Question: which of 13 tin-doped crystals has a substitution energy of -0.87 eV, within 0.10 eV? The substitution energy is calculated with r2SCAN in the unnamed plane-wave code, one candidate at a time. Each candidate's change in volume per atom, taken from earlier calculations:

```
candidate    crystal structure                      defect  change in volume (%)
ThRu2Ge2                I4/mmm  Sn-doped, cell of 25 atoms                   1.8
BiAsSe                    Pnma  Sn-doped, cell of 24 atoms                   0.5
LiRuBi2O6               P2_1/c  Sn-doped, cell of 40 atoms                  -0.1
MgGa2O4                   Imma  Sn-doped, cell of 56 atoms                   2.0
Al2Ga2InSb5                R3m  Sn-doped, cell of 40 atoms                   0.0
GaCuHg2Se4                 I-4  Sn-doped, cell of 40 atoms                   1.9
LaRhSi                   P2_13  Sn-doped, cell of 24 atoms                   2.5
KNa2AsO4                 I-42m  Sn-doped, cell of 32 atoms                   3.3
Al2CoAg                 P4/mmm  Sn-doped, cell of 32 atoms                   2.0
AlGaB4N6                    Cm  Sn-doped, cell of 72 atoms                   1.9
AlPt2                     Pnma  Sn-doped, cell of 24 atoms                   2.3
GaInAg2Te4                 I-4  Sn-doped, cell of 40 atoms                   1.8
Pb2Bi2Te5                   Cm  Sn-doped, cell of 36 atoms                  -0.7
```

Among tin-doped crystals, those whose change in volume per atom is larger have mostly shown a higher substitution energy in earlier results. The search uses this as a guide. The first candidate, Sn-doped ThRu2Ge2, gives 1.07 eV. The result is too high. Next comes Sn-doped BiAsSe, whose change in volume per atom is smaller (0.5 %). It gives 0.44 eV. To come down, the next choice is Sn-doped LiRuBi2O6, whose change in volume per atom of -0.1 % is smaller. It gives -0.83 eV. This crystal fits the target, so the search stops here.